Target: a lattice parameter b of 8.3933 Å for GaIn3As2P2 (Amm2), tolerance 0.0090 Å. Variable: pressure. Calculations: CHGNet 0.3.0 in the chgnet package. Only the settings 0, 0.5, 1 and 2 GPa can be run.

At 1 GPa, the first result is 8.3094 Å.

Value so far: too low. Known behaviour: pressure usually shortens the lattice parameters. Next setting: 0 GPa, result 8.3889 Å.

The target of 8.3933 Å is met within tolerance, and the search stops here.